We want to find the pressure at which the mean nearest-neighbour distance of BaSrTiSnO6 (Pmmm) reaches 2.1447 Å, within 0.0020 Å. To answer this, we run rigid-ion Morse calculations in LAMMPS. Keep in mind that runs are possible at 0, 2.5, 5 and 7.5 GPa and at no other settings.

A first run at 5 GPa gives a value of 2.1332 Å. The result is too low. Physics helps with the next choice here: pressure usually brings the atoms closer together. Following this, we move to 0 GPa, which gives 2.1544 Å. By a linear estimate through the last two runs, the target lies near 2.3 GPa. The run at 2.5 GPa, the nearest available setting, gives 2.1435 Å. This is within the tolerance, so the search ends here.